Dependence of the surface energy of AlGaAsN (P3m1) on the thickness of a film with (11-20) faces and search for a target value

The question addressed here is which thickness of a film with (11-20) faces yields a surface energy of 0.229 J/m² for AlGaAsN (P3m1), within 0.004 J/m². It is answered by MACE-MPA-0 calculations in MACE. The settings accessible to the calculations are restricted to 5.4, 7.2, 9 and 10.8 Å.

At 5.4 Å, a value of 0.439 J/m² is obtained. With the first run placed at the extreme setting and its value too high, all remaining candidates lay on one side. Of these, 7.2 Å was calculated next and yielded 0.241 J/m². Although the last step was in the correct direction, it was too small. A run at 9 Å, further along, yields 0.230 J/m². This is within the tolerance of the target, 0.229 J/m², and the search was ended after three runs.